## Finding a suitable density among crystals of space group C2/m

In this example we search 12 crystals of space group C2/m for one with a density of 4.090 g/cm³, within 0.200 g/cm³. Each candidate's density is calculated in turn with PBE+D3(BJ) in VASP.

Before we start, here is the mean atomic mass of each candidate, which is known in advance.

```json
[
  {"candidate": "GaCuI2Br2", "mean atomic mass (u)": 91},
  {"candidate": "AgBiCl4", "mean atomic mass (u)": 76},
  {"candidate": "Bi4Te3Se3", "mean atomic mass (u)": 146},
  {"candidate": "ZrHfTe2Se2", "mean atomic mass (u)": 114},
  {"candidate": "As2S3", "mean atomic mass (u)": 49},
  {"candidate": "Pt4SnSe10", "mean atomic mass (u)": 113},
  {"candidate": "Ta2SnS6", "mean atomic mass (u)": 75},
  {"candidate": "Bi2Te3", "mean atomic mass (u)": 160},
  {"candidate": "ReMoSe2S2", "mean atomic mass (u)": 84},
  {"candidate": "YBr3", "mean atomic mass (u)": 82},
  {"candidate": "Nb5S8", "mean atomic mass (u)": 55},
  {"candidate": "PtSnSe4", "mean atomic mass (u)": 105}
]
```

A helpful pattern from earlier results on crystals of space group C2/m is that a higher mean atomic mass usually comes with a higher density. We follow it when choosing. The search starts with GaCuI2Br2, for which we obtain 5.474 g/cm³. That is too high, so we pick a crystal with a lower mean atomic mass: Nb5S8, whose mean atomic mass is 55 u. It gives 5.295 g/cm³. The result is above the target, so the next candidate should have a lower mean atomic mass. We choose As2S3, with 49 u, and get 3.990 g/cm³. That is close enough to the target of 4.090 g/cm³, so the search ends with this crystal.